Target: a minimum optical phonon frequency of 110.5 cm⁻¹, within 5.0 cm⁻¹, from a pool of 10 crystals of space group P2_13. Each run covers one candidate, using PBE in the unnamed plane-wave code.

Known values of the volume per atom, taken from earlier calculations, are given for all candidates in the table.

```
candidate,volume per atom (Å³)
CoSi,10.87
IrSi,13.54
FeSi,11.00
PtSi,15.24
RuSi,13.28
CoGe,12.45
AlPt,14.85
AlNi,12.38
AlCo,12.11
AlAg,17.12
```

For crystals of space group P2_13, earlier results mostly pair a larger volume per atom with a lower minimum optical phonon frequency. Candidates are picked with this in mind.

First up is CoGe: 134.8 cm⁻¹. With the result too high, we turn to RuSi, which has a larger volume per atom (13.28 Å³). Result: 158.1 cm⁻¹. With RuSi, the value moved away from the target despite the rule of thumb. Since volume per atom does not settle it alone, the search continues. With the result too high, we turn to AlPt, which has a larger volume per atom (14.85 Å³). Result: 91.3 cm⁻¹. With the result too low, we turn to IrSi, which has a smaller volume per atom (13.54 Å³). Result: 111.6 cm⁻¹. With this result, the crystal that was looked for is found after four runs.